## Selection of a crystal with a given density from a set of crystals of two elements

Among 12 crystals of two elements, the one with a density of 10.1 g/cm³, within 0.5 g/cm³, is sought. The density is calculated for one candidate at a time with PBEsol+D3 in GPAW 26.7.0. The mean atomic mass of each candidate is already known and is listed in the following table.

| candidate | mean atomic mass (u) |
|---|---|
| HfN (NiAs type) | 96.25 |
| PtMo (WC type) | 145.52 |
| KI (rock salt) | 83.00 |
| Rh3Ir (Cu3Au type) | 125.24 |
| TiAu (WC type) | 122.42 |
| MgBr2 (CdI2 type) | 61.37 |
| SiO2 (rutile) | 20.03 |
| PbO (P4/nmm) | 111.60 |
| SiO2 (P6_422) | 20.03 |
| PtS (P4_2/mmc) | 113.57 |
| CuO (P4/mmm) | 39.77 |
| NbRu3 (Cu3Au type) | 99.03 |

In earlier results for crystals of two elements, the mean atomic mass and the density mostly increase together. This relation, limited to crystals of two elements, served as a guide in the search.

A first calculation is performed for Rh3Ir and yields a density of 15.5 g/cm³. With the result above the target, KI is selected next for its lower mean atomic mass of 83.00 u. This yields 3.3 g/cm³. The straight line through the latest two results reaches the target near a mean atomic mass of 106.54 u. PbO, whose mean atomic mass of 111.60 u is the closest of the remaining candidates, is calculated next and gives 9.8 g/cm³. This is within the tolerance of the target, 10.1 g/cm³, and this crystal is therefore identified as the one sought. The search ended after three runs.